To find the share of Ti replaced by Sn at which TiO2 (P6_3/mmc) has a density of 2.79 g/cm³ (within 0.05 g/cm³), I did a series of MACE-MPA-0 runs with MACE. We can run at 0, 25, 50, 75 and 100 %, but not at anything in between or beyond those.

The first run, at 75 %, gave 2.56 g/cm³. Since the result is below the target and one run says nothing about the direction, I ran a second calculation at 25 %, which came to 2.07 g/cm³. A straight line through the last two runs reaches the target at about 98 %. The nearest available setting is 100 %, which gave 2.78 g/cm³. That falls within the tolerance, so no further runs were needed.

I've listed every run below in the order it was carried out.

| share replaced (%) | density (g/cm³) |
|---|---|
| 75 | 2.56 |
| 25 | 2.07 |
| 100 | 2.78 |